This search covers 12 crystals that contain lead. The goal is a minimum direct gap of 2.64 eV, within 0.08 eV. Candidates are calculated one at a time with r2SCAN in VASP. The structures used here come from an earlier relaxation with rev-vdW-DF2.

Each candidate comes with a known mean atomic mass. Here are the values.

```
candidate,structure,mean atomic mass (u)
SnPb3I8,P3m1,146.3
Mg2CdPbO4,P4mm,54.0
PbSeO3,P2_1/m,66.8
PbSb2Te4,R-3m,137.3
MgPb3O4,I4mm,88.7
Ti2GePbO6,P4mm,47.2
ZrHf2Pb3O9,P4mm,80.9
Pb3AsPO8,R3m,65.8
ZrSn2Pb3O9,P4mm,72.9
SnPb3O4,Pmm2,100.5
SnPbO3,P4mm,74.8
PbO,Cmce,111.6
```

For crystals that contain lead, earlier results link two properties. A higher mean atomic mass mostly comes with a smaller minimum direct gap. We pick candidates with this in mind.

Pb3AsPO8 is calculated first. Its minimum direct gap is 3.65 eV. We are above the target. Next is PbO, with a higher mean atomic mass of 111.6 u. Its result is 2.16 eV. The last two results give a linear estimate. The target should lie at a mean atomic mass of about 96.8 u. Among those left, SnPb3O4 is closest at 100.5 u. It yields 2.50 eV. A linear estimate from the last two results points to a mean atomic mass near 95.9 u. The closest remaining candidate is MgPb3O4 (88.7 u). The result is 2.59 eV. The tolerance is met. We have found the crystal we were looking for.